Pressure as a route to a target minimum direct gap in SrSnS3 (R3m)

This search looks for the pressure at which the minimum direct gap of SrSnS3 (R3m) equals 0.653 eV, to within 0.010 eV. All runs are done with rev-vdW-DF2 in Quantum ESPRESSO 7.5. A run can be set up at 0, 1.5, 3, 4.5 and 6 GPa, but not at any other setting.

The first setting is 0 GPa, and it gives 0.583 eV. The first run used a setting at one end of the range, and its result was too low. Only settings on one side of it remain. The next run uses 1.5 GPa and gives 0.654 eV. This is within the tolerance, and the search ends after two runs.